## Which of the crystals that contain magnesium reaches a target volume per atom

The target is a volume per atom of 34.69 Å³, with a tolerance of 0.90 Å³. We compute candidates from 10 crystals that contain magnesium one after the other, using PW91 in SIESTA.

Each candidate comes with a known mean atomic mass, as listed here:

| candidate | mean atomic mass (u) |
|---|---|
| La12Mg2InPb (P1) | 127 |
| MgSn2O5 (Cmcm) | 43 |
| Mg2AsI (P3m1) | 63 |
| MgSnO2 (R-3m) | 44 |
| Mg3CdO4 (P3m1) | 31 |
| CaMg2Bi2 (P-3m1) | 101 |
| MgZnO2 (P3m1) | 30 |
| MgCdTe2 (P3m1) | 98 |
| Mg2ZnO3 (Immm) | 27 |
| KMgBi (P4/nmm) | 91 |

Among crystals that contain magnesium, a higher mean atomic mass mostly goes with a larger volume per atom, according to earlier results. We use this to pick the next candidate. We start with Mg3CdO4. The calculation gives 13.51 Å³. This is too low, so we take a crystal with a higher mean atomic mass next: CaMg2Bi2, whose mean atomic mass is 101 u. It gives 30.92 Å³. The last two results define a line that meets the target at a mean atomic mass of roughly 116 u. We choose La12Mg2InPb, with 127 u, and get 34.07 Å³. That is within the tolerance, so the search has found its crystal.